A sequence of runs with LDA in SIESTA is carried out to identify the biaxial strain in the (010) plane at which the density of V2WMoS8 (Pmm2) equals 5.46 g/cm³ within 0.01 g/cm³. The settings considered here are restricted to -0.75, 0, +0.75 and +1.5 %.

An initial run is made at 0 % and results in 5.40 g/cm³. It is known that stretching a crystal usually lowers its density. With the current value too low, the calculation was therefore repeated at -0.75 %, which yielded 5.46 g/cm³. The required setting is -0.75 %, for which 5.46 g/cm³ is found.